Search of crystals that contain nickel for a given net spin moment per atom

The 12 crystals that contain nickel are searched for a net spin moment per atom of 0.30 μB, within 0.05 μB, by calculating one candidate at a time with SCAN in VASP. Structures had been relaxed with r2SCAN before these calculations.

Earlier calculations give the following values of density of states near the Fermi level for the candidates:

| candidate | structure | DOS within 0.2 eV of the Fermi level (states/eV per atom) |
|---|---|---|
| Ni3Pt | Cu3Au type | 1.18 |
| CaNiO2 | P4/mmm | 0.48 |
| CoNiSe2 | R-3m | 0.59 |
| LuNi5 | P6/mmm | 0.73 |
| V2CoNi2Si4 | P3m1 | 0.42 |
| Al3CoNiPt | Amm2 | 0.23 |
| CoNi3 | P6_3/mmc | 1.20 |
| CoNiS2 | R-3m | 0.57 |
| Fe3Co2Ni | P4/mmm | 0.85 |
| NiBiO3 | Imma | 0.18 |
| Co6NiPt | Pmm2 | 0.77 |
| Co6NiPd | Pmm2 | 0.76 |

In earlier results for crystals that contain nickel, the net spin moment per atom is mostly larger where the density of states near the Fermi level is higher. Candidates are chosen accordingly. The search starts with CoNiSe2, whose net spin moment per atom comes out as 0.20 μB. This is too low, so a crystal with a higher density of states near the Fermi level comes next: LuNi5, with 0.73 states/eV per atom. It gives 0.33 μB. This crystal meets the target 0.30 μB within the tolerance and ends the search after two runs.